Locating the share of Se replaced by Te at which ZrSe2 (single layer) reaches a set mean nearest-neighbour distance

For ZrSe2 (single layer), we look for the share of Se replaced by Te at which the mean nearest-neighbour distance equals 2.7195 Å to within 0.0100 Å. Each run uses MACE-MPA-0 in MACE. We can run the calculation at 0, 25, 50, 75 and 100 %, but not at any other setting.

Starting from 25 %, the calculation returns 2.7421 Å. The first value is too high, and one point gives no direction. The run at 75 % returns 2.8100 Å. The straight line through the last two results meets the target at roughly 8 %. Running at the nearest setting, 0 %, gives 2.7178 Å. With this, the target is met and the search is complete.